## Searching crystals that contain sulfur for a target elastic constant C12

Which of 11 crystals that contain sulfur has an elastic constant C12 of 8.05 GPa, within 2.00 GPa? To find out, I calculated the elastic constant C12 with SevenNet-l3i5+D3(BJ) in SevenNet for one candidate after another.

For reference, this table shows the mean nearest-neighbour distance of each candidate from earlier calculations.

```
candidate,structure,mean nearest-neighbour distance (Å)
Cs2SI3Br3,R3m,2.9240
Bi2S3,R-3m,2.7761
In2SeS,R3m,2.5955
GaInS3,R32,2.4821
Pt2SnS6,P-31m,2.4283
Zr2SeS3,P3m1,2.5853
ScAlGa2S6,R3,2.3969
HfSn3Se6S2,P3m1,2.6684
Sb2Te2S,R3m,2.9056
HfSeS,P3m1,2.5815
Al4Te2SeS,P3m1,2.5249
```

Earlier results show that, among crystals that contain sulfur, a larger mean nearest-neighbour distance mostly goes with a lower elastic constant C12. This guided which candidate I tried next.

The first candidate was In2SeS. Its elastic constant C12 came out as 34.86 GPa.

The result was above the target, so the next run was Bi2S3, with its larger mean nearest-neighbour distance of 2.7761 Å. It gave 28.38 GPa.

That is too high, so I moved to a crystal with a larger mean nearest-neighbour distance: Cs2SI3Br3, at 2.9240 Å. It gave 9.14 GPa.

That matches the target of 8.05 GPa within the tolerance, which makes this crystal the one sought. The search took three runs.